At which biaxial strain in the (001) plane does the density of GaAs (zinc blende) come to 5.132 g/cm³, within 0.007 g/cm³? The following runs with PET-OMat-S in UPET 0.3.1 settle this. The workflow can run calculations only at -2.4, -1.6, -0.8 and 0 %.

The first run, at 0 %, gives 5.040 g/cm³. The current value is too low. Since stretching a crystal usually lowers its density, the next setting has to lie on the side that corrects this, which is -0.8 %. It gives 5.089 g/cm³. The linear estimate from the last two runs is about -1.50 %, so the next run is at -1.6 %, the nearest available setting. It gives 5.137 g/cm³. That is close enough to 5.132 g/cm³ to fall within the tolerance, and the search stops after three runs.